# Crystals that contain calcium: crystal with a given formation energy

Target: a formation energy of −0.78 eV/atom within 0.07 eV/atom. Candidates: 8 crystals that contain calcium. Calculations: PBEsol, VASP 6.6.1, one at a time.

Volume per atom of the candidates, from earlier calculations:

| candidate | structure | volume per atom (Å³) |
|---|---|---|
| CaAl2Te4 | P-42m | 35.94 |
| Ca3Ag3BiP2 | P-6 | 21.19 |
| Sr3CaO4 | Pm-3m | 16.17 |
| Ca8MgCdSe10 | P3m1 | 30.03 |
| Ca6SiGeO2 | Imm2 | 20.43 |
| CaLaPd4Ge4 | C2/m | 18.76 |
| CaAg4SbP | R3m | 19.73 |
| CaVCrO4 | Imma | 11.57 |

Trend for crystals that contain calcium from earlier results: larger volume per atom, mostly higher formation energy. The candidates are chosen accordingly. Run 1, CaAg4SbP: −0.27 eV/atom. Too high. Next candidate, smaller in volume per atom: Sr3CaO4 (16.17 Å³), with −2.86 eV/atom. Linear estimate from the last two results: volume per atom about 19.03 Å³. Closest remaining candidate: CaLaPd4Ge4, at 18.76 Å³. Result: −0.81 eV/atom. The result matches the target −0.78 eV/atom, so this is the crystal looked for. The search stops after three runs.